# Minimum direct gap of Al7As6P (R3m) versus biaxial strain in the (0001) plane: search for a target value

The aim is to find the biaxial strain in the (0001) plane at which the minimum direct gap of Al7As6P (R3m) reaches 2.53 eV, within 0.03 eV. Calculations with r2SCAN in VASP 6.6.1 are used. Results can be obtained for -1, 0, +1 and +2 %, but not for intermediate or other settings.

The first run, at -1 %, gives 2.65 eV. With the value of the first run too high at the extreme setting, the search can proceed in one direction only. It continues with +1 %, giving 2.36 eV.

Fitting a straight line to the last two runs puts the target near -0.2 %. At 0 %, the nearest available setting, the result is 2.54 eV. This lies within the tolerance, and the search is complete.